In7Au4Sb (Amm2): pressure required for a target lattice parameter c

Calculations with LDA in SIESTA serve to find the pressure at which the lattice parameter c of In7Au4Sb (Amm2) equals 12.91 Å within 0.01 Å. Runs could be performed at 0, 1, 2, 3 and 4 GPa and at no other settings.

The initial run at 2 GPa yields 12.87 Å.

Since pressure usually shortens the lattice parameters and the present value is too low, 0 GPa is the natural next setting. It yields 12.95 Å.

A linear estimate from the last two runs puts the target near 1.0 GPa. The closest setting available is 1 GPa, which gives 12.91 Å.

The result meets the target of 12.91 Å within the tolerance, so the search stops here.